Task: find which of 10 crystals of space group F-43m has a mean nearest-neighbour distance of 2.63 Å within 0.03 Å, calculating the mean nearest-neighbour distance with SevenNet-0 in SevenNet for one candidate at a time.

The mean atomic mass, already known, is listed for each candidate:

| candidate | mean atomic mass (u) |
|---|---|
| VFeCoSi | 48.45 |
| NaMg4Sc | 27.53 |
| InCu4Au | 94.33 |
| Mg2GaPt | 78.35 |
| MgSc4ZnO8 | 28.39 |
| ZnSO4 | 26.91 |
| Sc2ZnN2F2 | 31.61 |
| CeZrNi4 | 77.69 |
| RbLaTiNbO6 | 46.11 |
| NaLaHfPbO6 | 64.36 |

Among crystals of space group F-43m, a higher mean atomic mass has mostly gone with a larger mean nearest-neighbour distance in earlier results, and the choice follows this. First: RbLaTiNbO6, giving 2.17 Å. Below the target, so a higher mean atomic mass is needed: Mg2GaPt, at 78.35 u, gives 2.77 Å. A straight line through the last two results puts the target at a mean atomic mass of about 70.83 u. Nearest among those left is NaLaHfPbO6 (64.36 u), which gives 2.23 Å. A linear estimate places the target near a mean atomic mass of 74.72 u. Of the remaining candidates, CeZrNi4 (77.69 u) is closest and yields 2.63 Å. The answer is CeZrNi4, at 2.63 Å, found in four runs.